The goal is a maximum zone-centre phonon frequency without LO shift of 296.56 cm⁻¹ for CdS (wurtzite), within 2.00 cm⁻¹. We look for the pressure that gives it. The runs use PBEsol in VASP 6.6.1. The catch is that runs exist for 0, 1.5, 3, 4.5 and 6 GPa and for nothing in between.

The search begins at 4.5 GPa, which gives 325.25 cm⁻¹. The result is too high. We need a second point to see the trend. At 3 GPa we get 316.18 cm⁻¹. The last two runs define a straight line. That line reaches the target around −0.2 GPa. So we go to 0 GPa, which gives 296.26 cm⁻¹. That result falls inside the tolerance. The search ends here, with three runs in total.